The volume per atom of MgCd2Te3 (P3m1) is to be brought to 34.5 Å³, within 0.1 Å³, by choosing the biaxial strain in the (0001) plane. PET-OMat-S+D3(BJ) calculations in UPET are used. Calculations are available only at -1, 0, +1 and +2 %.

The search starts at 0 %. This gives 34.1 Å³. The result so far was too low. Since stretching a crystal usually gives it more volume, the next run used +2 %. It gave 34.9 Å³. A straight line through the last two runs reaches the target at about +1.0 %. The nearest available setting is +1 %. It gives 34.5 Å³. The value is within the tolerance of the target, so the search stopped.